The question is: what biaxial strain in the (001) plane brings the minimum direct gap of CsCdCl3 (cubic perovskite) to 2.242 eV, to within 0.020 eV? The calculations use PBE in FLEUR MaX-R8.1. Only the following settings can be used in a run: -3, -1.5, 0, +1.5 and +3 %.

The first setting tried is −1.5 %, which gives 2.210 eV.

Too low. A single run does not say which way to change the setting, so the next run is at −3 %. It gives 2.286 eV.

Settings −3 % and −1.5 % bracket the target of 2.242 eV, yet both results lie outside the tolerance, and no setting exists between them. The best available result is therefore 2.210 eV, obtained with −1.5 %. Drawing a straight line between the two results gives about −2.1 % as the point where the target would be reached.